Search for the pressure at which CdBr2 (R-3m) reaches a target lattice parameter a

For CdBr2 (R-3m), the pressure is varied until the lattice parameter a is 3.8759 Å within 0.0060 Å. All runs use PBE+D3(BJ) in VASP. Calculations can be run at 0, 1, 2 and 4 GPa only.

First run at 0 GPa: 4.0007 Å. The value so far is too high. Since pressure usually shortens the lattice parameters, the next run uses 2 GPa, which gives 3.9317 Å. A linear estimate through the last two results gives about 3.6 GPa. Nearest available is 4 GPa: 3.8742 Å. The target is met at 4 GPa with 3.8742 Å, after three runs.